We search among 15 crystals that contain gallium for one whose band gap equals 0.344 eV to within 0.070 eV. Each candidate is calculated in turn, using LDA in Quantum ESPRESSO. It should be kept in mind that the geometries come from a prior relaxation with PBE+D3(BJ). For each candidate, the mean atomic mass is known in advance, as shown in the following table.

<table>
<tr><th>candidate</th><th>structure</th><th>mean atomic mass (u)</th></tr>
<tr><td>GaInSeS</td><td>Cm</td><td>73.9</td></tr>
<tr><td>GaS</td><td>R3m</td><td>50.9</td></tr>
<tr><td>Ga6In2TeSe7</td><td>P3m1</td><td>83.0</td></tr>
<tr><td>GaS</td><td>P-6m2</td><td>50.9</td></tr>
<tr><td>ScGaO3</td><td>P3m1</td><td>32.5</td></tr>
<tr><td>Ga8Te3Se3S2</td><td>Pm</td><td>77.6</td></tr>
<tr><td>Ga2In2TeSe3</td><td>P3m1</td><td>91.7</td></tr>
<tr><td>GaAuO2</td><td>P4mm</td><td>74.7</td></tr>
<tr><td>GaB3AsN3</td><td>Cm</td><td>27.4</td></tr>
<tr><td>GaAgTeSe</td><td>P-6m2</td><td>96.0</td></tr>
<tr><td>GaAlN2</td><td>P-6m2</td><td>31.2</td></tr>
<tr><td>GaSbTeSe2</td><td>R3m</td><td>95.4</td></tr>
<tr><td>Ga2Tl2TeSe3</td><td>P3m1</td><td>114.1</td></tr>
<tr><td>AlGaO3</td><td>R3m</td><td>28.9</td></tr>
<tr><td>GaTe</td><td>R3m</td><td>98.7</td></tr>
</table>

For crystals that contain gallium, earlier results suggest that the mean atomic mass and the band gap tend to move in opposite directions: a higher mean atomic mass mostly comes with a smaller band gap. This guides the choice of candidates.

The first candidate is GaInSeS, and its band gap comes out as 0.907 eV.

Being above the target, the result points toward a higher mean atomic mass, so we calculate GaAgTeSe (96.0 u) and find 0.000 eV.

A linear estimate from the last two results places the target at a mean atomic mass of roughly 87.6 u. Among those left, Ga2In2TeSe3, with 91.7 u, is nearest, and its result is 0.000 eV.

Since the value lies below the target, we turn to a crystal with a lower mean atomic mass, namely Ga8Te3Se3S2 with 77.6 u, and obtain 0.359 eV.

This is within the tolerance around the target of 0.344 eV, so the crystal sought has been found.